We seek, among 9 crystals of space group P3m1, a crystal with a mean nearest-neighbour distance of 2.11 Å. A deviation of 0.03 Å is accepted. Each candidate is calculated separately with r2SCAN, using GPAW.

The table gives the mean atomic mass of each candidate. These values are known in advance.

\begin{tabular}{lr}
\hline
candidate & mean atomic mass (u) \\
\hline
Al3In3PN5 & 43.87 \\
TiTaN2 & 64.21 \\
Cd2TeSe & 107.85 \\
Hg2TeSe & 151.94 \\
Ge11Pb5 & 114.68 \\
Zn2TeSe & 84.33 \\
ZnHg2Se3 & 117.25 \\
HfGeSnC & 95.46 \\
HgPbTeSe & 153.59 \\
\hline
\end{tabular}

We draw on earlier results for crystals of space group P3m1. In these, a higher mean atomic mass usually comes with a larger mean nearest-neighbour distance. The search is guided accordingly.

First, ZnHg2Se3 is calculated. Its mean nearest-neighbour distance is 2.56 Å.

Too high. We move to a lower mean atomic mass and select TiTaN2, with 64.21 u. There the value is 1.97 Å.

The last two results define a straight line. It reaches the target at a mean atomic mass of about 76.80 u. Among those left, Zn2TeSe is closest, at 84.33 u, and gives 2.50 Å.

The search ends here without a match. The results so far, together with the rule that guided the search, place the wanted crystal at a mean atomic mass between 64.21 u and 84.33 u. None of the untried candidates lies in that range. The closest result was that of TiTaN2, at 1.97 Å.